### Data on AlGa6InAs8 (I-42m): strain along [100] under uniaxial stress and the resulting uniaxial stress

Runs with LDA in VASP 6.6.1 are used to find the strain along [100] under uniaxial stress at which AlGa6InAs8 (I-42m) has a uniaxial stress of 0.429 GPa, to within 0.080 GPa. Calculations are available only at the following settings: -1, -0.5, +0.5 and +1 %.

The first setting tried is -0.5 %, and the value there is -0.378 GPa.

The next run uses +0.5 % and gives 0.386 GPa. This choice follows from the value so far being too low, since more stretching needs more tensile stress. This value is acceptable, being within the tolerance, and the search concludes with two runs in all.